Volume per atom of Ti3Co3Si2Ge (P-62m) as a function of pressure

At which pressure does the volume per atom of Ti3Co3Si2Ge (P-62m) reach 12.870 Å³, within 0.040 Å³? Calculations with PBE in Quantum ESPRESSO 7.5 answer this. Runs are available only at 0, 3, 6 and 12 GPa.

The first run, at 3 GPa, gives 13.046 Å³.

It is known that pressure lowers the volume per atom. The value so far being too high, 6 GPa was chosen next and gave 12.852 Å³.

The value is close enough to the target, so no further run is needed. The search took two runs.

Exactly 12.870 Å³ would follow at about 5.72 GPa, by interpolation between the runs.